The biaxial strain in the (0001) plane is sought at which Mg3CdTeS3 (P3m1) has a volume per atom of 25.8 Å³, within 0.1 Å³, using calculations with PET-MAD-S 1.6+D3(BJ) in UPET. Runs could be performed at -1, 0, +1 and +2 % and at no other settings.

The search starts at 0 %, which gives 25.3 Å³. The value so far is too low. Since stretching a crystal usually gives it more volume, the next setting is +1 %, which gives 25.6 Å³. By a linear estimate from the last two runs, the target lies at about +1.7 %. The nearest setting, +2 %, yields 25.9 Å³. The result meets the target of 25.8 Å³ within the tolerance, so the search stops here.